The aim of this search is to find which of 12 crystals that contain cobalt has a maximum zone-centre phonon frequency without LO shift of 212.3 cm⁻¹, within 10.0 cm⁻¹. The maximum zone-centre phonon frequency without LO shift is calculated with PET-OMat-S in UPET for one candidate at a time.

Each candidate's mean atomic mass is known from the outset and is listed below.

```
candidate           mean atomic mass (u)
Co3NiRuSi10 (Cm)                   41.16
Co2IrSi6 (Immm)                    53.18
K2CoAgF6 (Fm-3m)                   35.90
FeCo2NiB2 (Cm)                     42.34
TiNbAl3Co3 (P-4m2)                 49.81
CoCuAgSn (F-43m)                   87.26
CoPdRu2 (P4/mmm)                   91.87
Al4CoNi (R-3m)                     37.59
Fe4CoNi3 (P4mm)                    57.30
Co5PtSi3 (Amm2)                    63.78
CoNi2B3 (Cmcm)                     34.79
NbCoRu (Imma)                      84.30
```

Earlier results for crystals that contain cobalt indicate that a higher mean atomic mass mostly goes together with a lower maximum zone-centre phonon frequency without LO shift. The choice of candidates was based on this.

As a starting point, Fe4CoNi3 is calculated, giving a maximum zone-centre phonon frequency without LO shift of 302.1 cm⁻¹. Since the result lies above the target, the next candidate should have a higher mean atomic mass. This is Co5PtSi3, with 63.78 u, and its calculation gives 466.1 cm⁻¹. With Co5PtSi3, the result moved in the direction opposite to the one suggested by the mean atomic mass. The rule of thumb is thus only approximate, and the search proceeds. With the result too high, CoPdRu2 is chosen next for its higher mean atomic mass of 91.87 u. It gives 207.3 cm⁻¹. This value meets the target within the tolerance, so this crystal is the one being looked for.